Tuning the uniaxial stress of MnCuSb (I-4m2) through the strain along [001] under uniaxial stress

To find the strain along [001] under uniaxial stress at which MnCuSb (I-4m2) attains a uniaxial stress of -1.65 GPa, within 0.10 GPa, we performed a series of PBEsol calculations with GPAW. Since runs are possible only at -2, -1, +1 and +2 %, the answer is restricted to these values.

The search started from +1 %, which gives a value of 0.68 GPa. It is known that more stretching needs more tensile stress. As the current result was too high, this pointed to -1 % as the next setting, and the run there gave -0.77 GPa. From a linear estimate through the previous two runs, the target should lie at about -2.2 %. The closest setting that can be used is -2 %, and it gives -1.61 GPa. This value lies within the tolerance, so the search was complete after three runs.